# Biaxial strain in the (001) plane that gives Fe2Ni (I4/mmm) the wanted volume per atom

The workflow varies the biaxial strain in the (001) plane for Fe2Ni (I4/mmm). It stops when the calculated volume per atom is within 0.008 Å³ of 10.274 Å³. All runs use LDA in VASP 6.6.1. Runs are possible only at the following settings: -1.5, -1, -0.5 and 0 %.

The starting setting is 0 %. The calculated value there is 10.386 Å³. The value so far is too high. Since stretching a crystal usually gives it more volume, the next setting is taken from the side this points to. That setting is -1 %. It gives 10.275 Å³. The target of 10.274 Å³ is reached within the tolerance. The search stops after two runs.